# Finding the share of V replaced by Nb at which V3Ni (Pm-3n) reaches the wanted lattice parameter a

The task is to find the share of V replaced by Nb at which V3Ni (Pm-3n) has a lattice parameter a of 4.6531 Å, within 0.0200 Å. I use SOGGA calculations in VASP 6.6.1 for it. Keep in mind that the setup allows 0, 16.7, 66.7, 83.3 and 100 % and nothing else.

My first run is at 0 %. It gives 4.6029 Å.

A value below the target came from the very first run, which used an extreme setting. Only the settings on the opposite side are left, and 16.7 % is tried next, giving 4.6812 Å. Although 4.6531 Å falls between the results for the neighbouring settings 0 % and 16.7 %, neither of them comes within the tolerance, so the search ends without a match. Of the two, 16.7 % comes closest with 4.6812 Å, and interpolating linearly between them puts the target near 11 %.